Problem: which of the 10 crystals of space group R3m has a volume per atom of 9.1 Å³, to within 0.7 Å³? The volume per atom is calculated with GFN1-xTB in tblite, one candidate at a time. The table gives the known mean atomic mass of each candidate.

| candidate | mean atomic mass (u) |
|---|---|
| TiSi3C4 | 22.52 |
| Si3Sn7 | 91.52 |
| GaIn3P4 | 67.26 |
| Si2GeSn2 | 73.24 |
| AlGa3SbAsP2 | 61.85 |
| Al5AsP3N | 31.68 |
| Al2Ga2InAs5 | 68.28 |
| In4SbAsP2 | 89.74 |
| Al3In2P5 | 46.55 |
| B8AsP3N4 | 19.40 |

Among crystals of space group R3m, a higher mean atomic mass has mostly gone with a larger volume per atom in earlier results, and we use this to choose.

The calculation for In4SbAsP2, taken first, gives 28.6 Å³.

Since the value exceeds the target, we choose a lower mean atomic mass: B8AsP3N4 (19.40 u), which gives 9.2 Å³.

The result agrees with the target of 9.1 Å³ within the tolerance, so this is the crystal sought.